Suppose we need Si3Ge2Sn (Imm2) with a density of 4.094 g/cm³, within 0.005 g/cm³. Which biaxial strain in the (001) plane achieves this? Calculations with PBE in Quantum ESPRESSO 7.5 will tell. Calculations are available only at the following settings: -1, -0.5, 0, +0.5 and +1 %.

A first calculation at 0 % returns 4.041 g/cm³.

Physics tells us that stretching a crystal usually lowers its density. With the current value too low, the search moves to -1 %, which gives 4.092 g/cm³. Since this result is within the tolerance of the target, no further run is needed.